Finding the pressure that gives Ag (P6_3/mmc) a target basal-plane product of resistivity and mean free path

For Ag (P6_3/mmc), the pressure is varied until the basal-plane product of resistivity and mean free path comes to 8.38 ×10⁻¹⁶ Ω m² within 0.01 ×10⁻¹⁶ Ω m². Runs use VASP with PBEsol. Calculations can be run at 0, 2.5, 5 and 7.5 GPa and at no other settings.

Starting at 0 GPa, the result is 8.41 ×10⁻¹⁶ Ω m². The value from the first run, made at an end of the range, is too high. The settings left all lie on one side. The next run uses 2.5 GPa and yields 8.34 ×10⁻¹⁶ Ω m². The target 8.38 ×10⁻¹⁶ Ω m² lies between the results for the neighbouring settings 0 GPa and 2.5 GPa, but neither is within the tolerance. The closest is 0 GPa, with 8.41 ×10⁻¹⁶ Ω m². A straight line between the two results reaches the target at about 1.1 GPa.